Search for the pressure that brings the density of LiZnAuSn (F-43m) to 9.46 g/cm³, within 0.03 g/cm³. The values are calculated with r2SCAN+SOC in the unnamed plane-wave code. Runs can be made only at 0, 1.5, 3, 4.5 and 6 GPa. Settings in between cannot be run.

First run: 0 GPa, giving 9.29 g/cm³. Because pressure raises the density and the current value is too low, the next setting to try is 1.5 GPa. This yields 9.46 g/cm³. The target was 9.46 g/cm³. This result is within the tolerance, so the search ends.